The task: find the biaxial strain in the (0001) plane at which Si2GeSn (P3m1) has a volume per atom of 25.08 Å³, to within 0.09 Å³. We compute with PBE in CP2K 2026.2. Runs are possible at -2, -1, 0, +1 and +2 %, and at no other setting.

At +2 %, the first calculation yields 25.98 Å³. The current result is too high. We use the fact that stretching a crystal usually gives it more volume and choose 0 % as the next setting. This run gives 25.11 Å³. The result meets the target 25.08 Å³ within the tolerance, and we stop here after two runs.